The task is to find which of 9 films that contain chromium has a maximum atomic spin moment of 2.343 μB, within 0.040 μB. We calculate the maximum atomic spin moment for one candidate at a time with PBEsol in the unnamed code. Earlier calculations give the mean nearest-neighbour distance for each of the candidates, as listed below.

```
candidate             crystal structure                     film  mean nearest-neighbour distance (Å)
LuCrO3(100)                        Pnma                    5.5 Å                                1.936
Li10V3Cr2Al5O20(100)                  –  10 Å, Cr at the surface                                1.853
NaCr2Ag3O4(10-10)                     –  10 Å, Na at the surface                                2.033
TiCrO4(100)                      Pmn2_1                    5.8 Å                                1.764
CrTe(11-20)                   NiAs type                    4.0 Å                                2.665
Mn2CrFePd2Si2(110)                    –   8 Å, Cr at the surface                                2.471
Cr2Ag3AuO4(10-10)                     –  10 Å, Au at the surface                                2.038
CrCoSi2(001)                       P2_1                    4.5 Å                                2.311
Cr2Mo5B14(11-20)                      –  11 Å, Cr at the surface                                1.921
```

We can use a trend from earlier results here. For films that contain chromium, those with a larger mean nearest-neighbour distance mostly also have a larger maximum atomic spin moment.

The search begins with Mn2CrFePd2Si2(110). Its maximum atomic spin moment is 3.733 μB.

Too high. We pick TiCrO4(100), whose mean nearest-neighbour distance is smaller at 1.764 Å, and obtain 2.022 μB.

From a straight line through the last two results, the target should sit at a mean nearest-neighbour distance of about 1.897 Å. Cr2Mo5B14(11-20), with 1.921 Å, is the nearest remaining candidate and gives 1.783 μB.

The result for Cr2Mo5B14(11-20) breaks the rule of thumb, a reminder that the mean nearest-neighbour distance is not the only factor. The search continues. To bring the result up, we choose CrCoSi2(001), whose mean nearest-neighbour distance of 2.311 Å is larger. Its result is 2.318 μB.

With this result, the crystal we were after has been found.